Finding the pressure that gives NbN (NiAs type) the Fermi velocity we want

I searched for the pressure at which the Fermi velocity of NbN (NiAs type) is 4.66 ×10⁵ m/s, give or take 0.01 ×10⁵ m/s, using r2SCAN in the unnamed plane-wave code. The setup allows runs at 0, 4, 8 and 12 GPa, but not at any other setting.

First I tried 0 GPa and got 4.57 ×10⁵ m/s.

After the first result came back too low at an end of the range, the search could only go one way. 8 GPa was next in line and returned 4.75 ×10⁵ m/s.

Going by a straight line through the last two points, about 4.0 GPa should hit the target. The nearest setting, 4 GPa, gave 4.66 ×10⁵ m/s.

That was close enough, so the search ended after three runs.

Below is a table of all the runs described above, in the order I made them.

<table>
<tr><th>pressure (GPa)</th><th>mean Fermi velocity (×10⁵ m/s)</th></tr>
<tr><td>0</td><td>4.57</td></tr>
<tr><td>8</td><td>4.75</td></tr>
<tr><td>4</td><td>4.66</td></tr>
</table>